# Finding the biaxial strain in the (0001) plane at which Si3Ge3N8 (R3) reaches a target birefringence

The birefringence of Si3Ge3N8 (R3) is to be brought to 0.035, within 0.003. The required biaxial strain in the (0001) plane is found by runs with PBEsol, done in VASP 6.6.1. Runs are possible only at -1.5, -0.75, 0, +0.75 and +1.5 %.

A first run at +1.5 % gives -0.015. Too low a value was returned by the first run. That run had been made at an extreme setting. For this reason the remaining candidates all lie on one side, and +0.75 % is taken next. The result is -0.002. By a linear estimate, about -1.38 % is needed. This is rounded to -1.5 %. There, 0.036 is obtained. The tolerance is met, so no further runs are needed.